At which pressure does the density of SiGeO4 (Imm2) come to 2.937 g/cm³, within 0.030 g/cm³? Calculations with PBEsol in GPAW 26.7.0 are used to answer this. Calculations are available only at the following settings: 0, 2.5, 5 and 7.5 GPa.

Starting at 0 GPa, the result is 2.400 g/cm³. Because pressure raises the density, a value that is too low points the search towards 5 GPa, where the result is 2.805 g/cm³. The last two runs, joined by a straight line, point to about 6.6 GPa. The nearest setting that can be used is 7.5 GPa, giving 2.942 g/cm³. This value is acceptable, being within the tolerance, and the search concludes with three runs in all.